Suppose we need a crystal with a minimum direct gap of 4.168 eV, within 0.100 eV, from a set of 11 crystals of space group R-3. Calculations with AM05 in Quantum ESPRESSO are done for one candidate after another. These calculations start from structures previously relaxed with PBEsol. The candidates and their known mean atomic mass are these:

| candidate | mean atomic mass (u) |
|---|---|
| CaCdC2O6 | 27 |
| Ba2TaBiO6 | 76 |
| Sc2O3 | 28 |
| Sr2TaAlO6 | 48 |
| CaZnC2O6 | 23 |
| Li3AlH6 | 5 |
| CaMgC2O6 | 18 |
| Li8HfO6 | 22 |
| CaPbC2O6 | 37 |
| CaTi4P6O24 | 23 |
| Sr2LaTaO6 | 59 |

The choice is guided by a trend seen in earlier results for crystals of space group R-3: a higher mean atomic mass mostly comes with a smaller minimum direct gap.

The search opens with Li8HfO6, whose minimum direct gap is 5.764 eV. This is too high, so we turn to a crystal with a higher mean atomic mass: Sr2LaTaO6, with 59 u. It gives 3.985 eV. Joining the two most recent results by a straight line, the target should lie at a mean atomic mass of roughly 55 u. We therefore try Sr2TaAlO6 (48 u) and obtain 3.656 eV. With Sr2TaAlO6 the result moved away from the target, so the mean atomic mass does not account for everything. Since the result is too low, we move to Sc2O3, whose mean atomic mass of 28 u is lower. Its result is 4.170 eV. That settles the search: this crystal is the one that was looked for.